For Ta2AsP (Imm2), I searched for the thickness of a film with (100) faces that gives a mean nearest-neighbour distance of 2.494 Å, within 0.001 Å. The runs used PET-OMat-S in UPET 0.3.1. The runs are limited to 5, 6.7, 8.4 and 10.1 Å.

I started at 10.1 Å. That gives 2.509 Å.

Since the first run already used a setting at the end of the range, there was nowhere to go but back. Its value had been too high. I moved to 8.4 Å. That run gives 2.504 Å.

The last step helped, but not enough. 5 Å, further along, gives 2.488 Å.

Since the target falls between 5 Å and 8.4 Å, I tried 6.7 Å. That gives 2.494 Å.

This one is within the tolerance. The search is finished.